The aim is to find the biaxial strain in the (0001) plane at which the volume per atom of TiTaC2 (R3m) reaches 13.39 Å³, within 0.03 Å³. Calculations with PET-MAD-S 1.6 in UPET are used. Runs can be made at -2, -1, 0, +1 and +2 % and at no other settings.

At 0 %, the first run yields 13.57 Å³.

Because stretching a crystal usually gives it more volume, a value that is too high points to the next setting, -1 %. It gives 13.41 Å³. The result meets the target of 13.39 Å³ within tolerance, so the search stops here, after two runs.